# Finding a crystal with a wanted elastic constant C13 among crystals of space group P4/nmm

We calculate the elastic constant C13 of 14 crystals of space group P4/nmm with SevenNet-l3i5 in SevenNet, one candidate at a time, until one comes within 3.00 GPa of 64.15 GPa.

Each candidate's mean nearest-neighbour distance is known from previous calculations and is listed below.

| candidate | mean nearest-neighbour distance (Å) |
|---|---|
| MgCdO2 | 2.138 |
| CsHfSb | 3.193 |
| MnAlPb | 2.629 |
| CdPtPb | 2.881 |
| ThSeO | 2.653 |
| ZrTiC2 | 2.196 |
| LaZnSbO | 2.581 |
| ZnPbPF | 2.524 |
| IrOsGe | 2.538 |
| ThTeO | 2.723 |
| CaGaO | 2.374 |
| ThBiSe | 3.039 |
| MnAlSn | 2.621 |
| ThSO | 2.600 |

For crystals of space group P4/nmm, earlier calculations suggest that as mean nearest-neighbour distance rises, elastic constant C13 tends to fall. The choice of the next candidate follows this trend.

The first candidate is MnAlPb, and its elastic constant C13 comes out at 12.06 GPa. Too low, so we pick a candidate with a smaller mean nearest-neighbour distance. CaGaO has 2.374 Å and gives 63.09 GPa. That matches 64.15 GPa within the tolerance, so this crystal is the one, found after two runs.